Search among crystals of space group Imm2 for a target maximum zone-centre phonon frequency without LO shift

Which of 10 crystals of space group Imm2 has a maximum zone-centre phonon frequency without LO shift of 330.7 cm⁻¹, within 20.0 cm⁻¹? To answer this, we calculated the maximum zone-centre phonon frequency without LO shift of the candidates one at a time, with PET-OMAD-S in UPET 0.3.1.

As a starting point, the bulk modulus of each candidate, obtained in earlier calculations, is given in the table below.

```
candidate   bulk modulus (GPa)
Al3SbAsP                    65
BeCd2SeS2                   65
ZrHfTiN3                   242
B3SbAsP                    131
In3AsP2                     61
TiSnAs2Te2                  59
Ti2Ta2NbC5                 269
Ga3SbAsP                    63
TaNbN2                     308
Cd3TeSeS                    49
```

Among crystals of space group Imm2, a higher bulk modulus has generally gone together with a higher maximum zone-centre phonon frequency without LO shift in earlier results, so the search was steered accordingly.

For Cd3TeSeS, the first candidate, the maximum zone-centre phonon frequency without LO shift turned out to be 246.6 cm⁻¹. This is too low, so we turned next to a crystal with a higher bulk modulus, namely B3SbAsP, whose bulk modulus is 131 GPa. It gave 711.0 cm⁻¹. This is too high, so we turned next to a crystal with a lower bulk modulus, namely TiSnAs2Te2, whose bulk modulus is 59 GPa. It gave 241.6 cm⁻¹. As that fell short of the target, Al3SbAsP followed, a crystal with a higher bulk modulus (65 GPa), and it gave 396.8 cm⁻¹. That was higher than wanted, so the search continued with In3AsP2, which has a lower bulk modulus at 61 GPa. Its result was 324.2 cm⁻¹. The search therefore stopped with this crystal as the one being looked for.